### Biaxial strain in the (010) plane as a means of setting the band gap of WMo3S8 (Imm2)

We determine the biaxial strain in the (010) plane at which the band gap of WMo3S8 (Imm2) reaches 0.944 eV to within 0.020 eV, using rev-vdW-DF2 calculations performed with VASP 6.6.1. The available runs are restricted to settings of -2, -1, 0, +1 and +2 %.

A first calculation is made at +2 %, giving 0.642 eV. A result that is too low at the outermost setting leaves only one direction open. The subsequent run therefore used 0 %, for which the value was 0.874 eV. The straight line through the preceding two runs meets the target at roughly -0.6 %. At the nearest available setting, -1 %, the result is 0.909 eV. From a linear estimate through the last two points, the target is expected near -2.0 %. We therefore run at -2 %, the closest available setting, and obtain 0.950 eV. This falls within the tolerance, and the search is accordingly concluded.

The table below lists each of the runs discussed, in the order of execution.

| strain (%) | band gap (eV) |
|---|---|
| 2 | 0.642 |
| 0 | 0.874 |
| -1 | 0.909 |
| -2 | 0.950 |